Target: a band gap of 3.315 eV for KLuS2 (R-3m), within 0.005 eV. Calculations with HSE06@PBE in GPAW 26.7.0 search over pressure. The structures used here were relaxed with PBE in advance. Available settings for runs: 0, 0.5, 1 and 2 GPa, and none in between.

At 1 GPa, the result is 3.371 eV. The value exceeds the target, and the right direction is not yet clear. At 2 GPa, the result is 3.318 eV. The result lies within tolerance, and the search is complete after two runs.